Task: find which of 15 crystals of space group R32 has a band gap of 1.91 eV, within 0.10 eV. Band gap is calculated one candidate at a time with LDA in VASP. The calculations used structures previously relaxed with r2SCAN.

Known mean atomic mass for all candidates is listed below.

```
candidate   mean atomic mass (u)
InAg5                      109.0
SrTiGa2O6                   37.1
Au5Sn                      183.9
AlInO3                      38.0
LaAl2BiO6                   49.8
InAu5                      183.3
Ba6Ni5Se15                  88.5
InPd5                      107.8
ScInO3                      41.6
SrSc2TiO6                   32.1
SrTiAl2O6                   28.5
Ga7Te10                    103.8
Ba6Ni5S15                   61.5
GaInO3                      46.5
Cu5Sn                       72.7
```

Among crystals of space group R32, a higher mean atomic mass has mostly gone with a smaller band gap in earlier results. The search uses this to choose candidates. The first candidate is Ba6Ni5S15, with a band gap of 0.00 eV. The result is below target. Next is SrTiAl2O6, with a lower mean atomic mass of 28.5 u, giving 1.86 eV. This is close enough to 1.91 eV. The crystal sought has been found after two runs.